The question addressed here is which biaxial strain in the (001) plane brings the minimum optical phonon frequency of BPO4 (I-4) to 223 cm⁻¹, to within 1 cm⁻¹, and it is answered by a series of PBE calculations with VASP. Runs are available at -3, -2, -1 and 0 % and at no other setting.

Starting at 0 %, we obtain 217 cm⁻¹.

With the first run placed at the outermost setting and its result below the target, every remaining candidate lies on one side. The next step is -1 %, and it gives 223 cm⁻¹.

Since this falls inside the tolerance, the search ends, after two runs in total.